This section searches 16 crystals that contain phosphorus for a density of 4.7 g/cm³, with a tolerance of 0.2 g/cm³. The density of each candidate is computed in turn with CP2K 2026.2 at the PBE+D3(BJ) level.

Known values of mean atomic mass for each candidate are given in the table.

```
candidate,mean atomic mass (u)
In6SbAsP4 (C2),84.12
Ga4Bi2SbP (I-42m),106.20
Sn4AsP3 (Pm-3m),80.34
Al4SbPS3 (P-6m2),39.65
Al3SbP2 (Imm2),44.11
Ga4SbAs2P (I-42m),72.68
Hg2PI (P3m1),139.76
Al3In2As4P (Cm),64.12
Hg2PF (R3m),112.79
In2PN (R3m),68.66
Ga2AsP (P3m1),61.34
GaSbP2 (P-4m2),63.36
Al4AsP3 (P-43m),34.47
Al3Ga2As4P (R3m),55.11
SiP2 (Pa-3),30.01
In4As3P (P-4m2),89.38
```

Among crystals that contain phosphorus, a higher mean atomic mass has mostly gone together with a higher density in earlier results, and the choice was made accordingly.

Starting with Al3SbP2, the calculated density is 3.2 g/cm³. The result is too low, so a crystal with a higher mean atomic mass is chosen next: Ga4SbAs2P, with 72.68 u. It gives 5.1 g/cm³. A straight line through the last two results puts the target at a mean atomic mass of about 66.67 u. Of the candidates left, In2PN comes nearest, with 68.66 u, and it gives 5.5 g/cm³. The rule of thumb fails for In2PN, whose result is further from the target. So the mean atomic mass is not the only relevant quantity. Since the value is too high, the next candidate should have a lower mean atomic mass. Al3Ga2As4P (55.11 u) is chosen and gives 4.1 g/cm³. From the last two results, a linear estimate gives roughly 60.92 u for the mean atomic mass. The candidate left that comes nearest is Ga2AsP (61.34 u). It gives 4.7 g/cm³. The search ends here, as this crystal fits the target. In total, five runs were made.